Target: an elastic constant C13 of 127 GPa, within 4 GPa, for AlN (wurtzite). Setting varied: pressure. Method: PBEsol in VASP. Only the settings 0, 5, 10, 15 and 20 GPa can be computed.

Run one, at 0 GPa: 107 GPa. Starting from an end of the range gave a value that was too low. All remaining settings lie on one side, and 5 GPa is next. The result is 127 GPa. The value falls within the tolerance, and no further runs are needed.